# Determination of the pressure at which Ti2SnPb3O9 (P4/mmm) attains a prescribed mean nearest-neighbour distance

Calculations with MACE-MPA-0, performed with MACE, are used to establish at which pressure the mean nearest-neighbour distance of Ti2SnPb3O9 (P4/mmm) comes to 2.136 Å within 0.002 Å. The settings open to calculation are restricted to 0, 3, 6 and 12 GPa.

The first run, at 0 GPa, gives 2.148 Å.
Because the current result is too high and pressure usually brings the atoms closer together, the search proceeds to 6 GPa. The value found there is 2.127 Å.
A straight line drawn through the last two points meets the target at about 3.4 GPa. The next run is carried out at the nearest available setting, 3 GPa, with the result 2.137 Å.
The tolerance is thereby met, and no further runs are needed.